**Screening crystals that contain hydrogen for density**

Given 9 crystals that contain hydrogen, we look for one whose density equals 3.1 g/cm³ within 0.2 g/cm³, calculating candidates one by one with PBEsol in GPAW. The table lists the known mean atomic mass of every candidate.

```
candidate        mean atomic mass (u)
LiMgHBr2 (P2/m)                    38
Ag6HS2Cl (C2)                      75
Y2H2C (P-3m1)                      38
SrCaH4 (P4/mmm)                    22
Na4H3F (P4/mmm)                    14
MnInH3 (R3m)                       35
VH2 (fluorite)                     18
NaPTeH2O3 (Cm)                     29
CsKMnH6 (F-43m)                    26
```

Among crystals that contain hydrogen, a higher mean atomic mass mostly goes with a higher density, according to earlier results. The search uses this rule.

A first calculation, for Na4H3F, yields a density of 1.8 g/cm³.

This is too low, so a crystal with a higher mean atomic mass is tried next: CsKMnH6, whose mean atomic mass is 26 u. It gives 2.5 g/cm³.

Drawing a straight line through the last two points gives a target mean atomic mass of about 36 u. The candidate closest to this is MnInH3, with 35 u. It yields 7.2 g/cm³.

Linear estimate from the last two points: a mean atomic mass of about 27 u. The closest remaining candidate is NaPTeH2O3, at 29 u, which gives 3.2 g/cm³.

Since this agrees with the target 3.1 g/cm³, the crystal sought has been found.